The goal is the pressure that brings the lattice parameter a of Sr2Zr2P3Cl3 (Amm2) to 6.127 Å, within 0.005 Å. We calculate with PBE in SIESTA. For this question, the data set offers runs at 0, 0.5, 1 and 2 GPa and nowhere else.

At 0 GPa, the first calculation yields 6.177 Å.
The value so far is too high. Since pressure usually shortens the lattice parameters, the search moves to 0.5 GPa, which gives 6.153 Å.
A straight line through the last two runs reaches the target at about 1.04 GPa. The nearest available setting is 1 GPa, which gives 6.129 Å.
This value falls within the tolerance of the target, so the search ends here after three runs.

All runs mentioned above appear in the table below, from first to last.

| pressure (GPa) | a (Å) |
|---|---|
| 0 | 6.177 |
| 0.5 | 6.153 |
| 1 | 6.129 |